Target effective electron mass within a set of crystals that contain phosphorus

Which of 15 crystals that contain phosphorus has an effective electron mass of 0.34 mₑ, within 0.04 mₑ? We calculate the effective electron mass for one candidate at a time, with PBEsol in VASP. For each candidate, the minimum direct gap from earlier calculations is listed below.

| candidate | structure | minimum direct gap (eV) |
|---|---|---|
| Ba3Na3BiP2 | P-6 | 0.45 |
| Y2PF3 | Cmmm | 0.92 |
| CaPCN | R3m | 1.75 |
| AlGa5As3P3 | Cm | 1.04 |
| Al2InP3 | I-4m2 | 1.69 |
| AlIn3SbP3 | R3m | 0.35 |
| NaLi5P2 | P3m1 | 1.63 |
| KSrIn3P4 | P-43m | 0.38 |
| Ag6BiPS6 | R3 | 1.45 |
| Ga3AsP2 | I-4m2 | 1.28 |
| Ta2NbPO10 | Cm | 2.40 |
| CaLi2MgAsPO8 | P3 | 4.35 |
| Al2In3As2P3 | Cm | 0.89 |
| Ga5As2P3 | I-4m2 | 1.17 |
| BaSrP4O12 | P2/m | 5.26 |

In earlier results for crystals that contain phosphorus, the effective electron mass is mostly larger where the minimum direct gap is larger. This is used to pick candidates. We start with BaSrP4O12. Its effective electron mass comes out as 0.53 mₑ. Since the value is too high, we pick CaLi2MgAsPO8, whose minimum direct gap is smaller at 4.35 eV. The result is 0.58 mₑ. With CaLi2MgAsPO8, the value moved away from the target despite the guide, so minimum direct gap does not account for everything. Further candidates follow. Since the value is too high, we pick CaPCN, whose minimum direct gap is smaller at 1.75 eV. The result is 1.09 mₑ. Contrary to the rule of thumb, CaPCN moved the result away from the target. Minimum direct gap alone does not decide it, and we go on. Since the value is too high, we pick KSrIn3P4, whose minimum direct gap is smaller at 0.38 eV. The result is 0.07 mₑ. A linear estimate from the last two results places the target near a minimum direct gap of 0.74 eV. The closest remaining candidate is Al2In3As2P3, at 0.89 eV, which gives 0.08 mₑ. The value falls short, so we choose a larger minimum direct gap. NaLi5P2, with 1.63 eV, gives 0.34 mₑ. That matches the target of 0.34 mₑ, so this crystal is the one sought. The search ends after six runs.